Screening of crystals that contain platinum for a prescribed Young's modulus

Among 13 crystals that contain platinum, one with a Young's modulus of 153 GPa within 5 GPa is searched for. Each candidate is calculated in turn with SevenNet-l3i5 using SevenNet.

The table below lists the volume per atom of every candidate, as obtained in earlier calculations.

| candidate | structure | volume per atom (Å³) |
|---|---|---|
| AlPt2 | P6_3/mmc | 15.1 |
| Fe2CoPt | P4/mmm | 12.5 |
| Ni9PdPt2 | P4/mmm | 12.2 |
| Cu3Pt3SnSb | Pmm2 | 15.9 |
| ZrPtGe | half-Heusler | 20.0 |
| FeCoNiPt | Pmmm | 12.3 |
| NbPt8 | I4/mmm | 15.9 |
| AuPt | R-3m | 16.8 |
| Ni3Pt | Cu3Au type | 12.2 |
| Co2PdPt | P4mm | 13.6 |
| Cu2PdPt | C2/m | 13.9 |
| MnPt | P4/mmm | 15.2 |
| NiPt3Si2Ge2 | Pm | 15.3 |

For crystals that contain platinum, earlier calculations indicate that the Young's modulus is mostly lower where the volume per atom is larger. Candidates are selected with this in mind.

The search starts with FeCoNiPt, for which 213 GPa is obtained. The result is too high. MnPt, whose volume per atom is larger at 15.2 Å³, follows and gives 138 GPa. From a straight line through the two latest results, a volume per atom of about 14.6 Å³ is expected. Of the remaining crystals, AlPt2 (15.1 Å³) is nearest, giving 78 GPa. AlPt2 does not follow the rule of thumb, as its result moved away from the target. The volume per atom thus does not account for everything, and the search is continued. Since the value is too low, Fe2CoPt is calculated next for its smaller volume per atom of 12.5 Å³. The result is 196 GPa. A linear estimate from the last two results places the target near a volume per atom of 13.4 Å³. The closest remaining candidate, Co2PdPt at 13.6 Å³, yields 200 GPa. The result for Co2PdPt moved away from the target, against the rule of thumb, so the volume per atom is not all that counts. The search is continued. Since the value is too high, Cu2PdPt is calculated next for its larger volume per atom of 13.9 Å³. The result is 154 GPa. With six runs made in total, this crystal is identified as the one sought.